We calculate the formation energy of 11 crystals that contain titanium one by one with r2SCAN in the unnamed plane-wave code until one reaches -2.8691 eV/atom within 0.1000 eV/atom.

Earlier calculations provide the volume per atom of each candidate, listed below.

```
candidate,structure,volume per atom (Å³)
Hf5TiTe6,P-62m,23.14
HfTi2WO8,Cmmm,11.20
TiNbAlW,P4mm,16.47
TiNbO4,Pmn2_1,11.11
TiNbO4,Cm,12.66
LiTiO2,I4_1/amd,8.59
Ti2GeSnO8,Immm,10.56
Ti4O,Pm-3m,14.27
Ti2Nb2CN3,P4mm,10.30
Ti3Ta,Fm-3m,17.42
Ti6O,P-31m,15.23
```

The choice follows a trend from earlier results for crystals that contain titanium: where the volume per atom is larger, the formation energy is mostly higher.

Our first calculation, for TiNbAlW, yields a formation energy of -0.2532 eV/atom. We are above the target and move to a smaller volume per atom: LiTiO2, at 8.59 Å³, yields -2.8758 eV/atom. This crystal is the one the search looks for, so it ends here.